## Screening crystals of space group P4/mmm that contain tin for a target maximum zone-centre phonon frequency without LO shift

Goal: among 16 crystals of space group P4/mmm that contain tin, find one with a maximum zone-centre phonon frequency without LO shift of 173.30 cm⁻¹ within 30.00 cm⁻¹. Each candidate is calculated in turn with PBEsol using GPAW 26.7.0.

Listed below is the volume per atom for each candidate, taken from earlier calculations.

```
candidate   volume per atom (Å³)
SrCaSn2O6                   13.1
Sn2SeS                      25.0
Na2SnPbI6                   46.8
Cs2SnPbCl6                  34.4
Tl2SnPbI6                   45.9
CdSnTe2                     28.7
TiSnPb2O6                   12.8
Sn2TeSe                     28.7
CoNiSn2                     15.2
Cs2SnPbI6                   47.3
CdSnSe2                     24.1
Rb2SnPbI6                   47.4
HgSnS2                      21.8
KLaSn2O6                    13.3
AlSn3                       23.9
SnPb3Te3Se                  31.4
```

For crystals of space group P4/mmm that contain tin, a larger volume per atom has mostly gone with a lower maximum zone-centre phonon frequency without LO shift in earlier results. The choice is guided by that.

First up: HgSnS2, with a maximum zone-centre phonon frequency without LO shift of 208.43 cm⁻¹. That is too high, so a crystal with a larger volume per atom is next: AlSn3, whose volume per atom is 23.9 Å³. It gives 186.11 cm⁻¹. The search ends here, after two runs: this crystal meets the target, 173.30 cm⁻¹.